The question here is at which pressure the mean nearest-neighbour distance of Tl3BiF6 (Fm-3m) reaches 2.5329 Å, within 0.0020 Å, and we answer it with PBE calculations in Quantum ESPRESSO. Now, runs can be done at 0, 0.5, 1 and 2 GPa, but not at any other setting.

We start at 2 GPa, which gives 2.5115 Å.
What we have so far is too low. Physics helps here: pressure usually brings the atoms closer together. Following that, the next setting is 0.5 GPa, and it gives 2.5372 Å.
The results at 0.5 GPa and 2 GPa bracket the target. Running at 1 GPa, between the two, gives 2.5280 Å.
Neither neighbouring setting does the job. The result for 0.5 GPa and the one for 1 GPa bracket the target of 2.5329 Å, but both are outside the tolerance, so the search stops without a match. The nearer one is 0.5 GPa, at 2.5372 Å, and interpolating linearly between them puts the target at about 0.73 GPa.